Target: a density of 9.385 g/cm³ for ScTaMn4 (P-6m2), within 0.010 g/cm³. Setting to vary: biaxial strain in the (0001) plane. Each value is calculated with PBEsol in Quantum ESPRESSO. The available settings are 0, +0.8, +1.6 and +2.4 %. No other values can be run.

At 0 %, the first run gives 9.537 g/cm³. We try +1.6 % next, because the value is too high and stretching a crystal usually lowers its density. The run gives 9.387 g/cm³. Close enough. The search stops after two runs.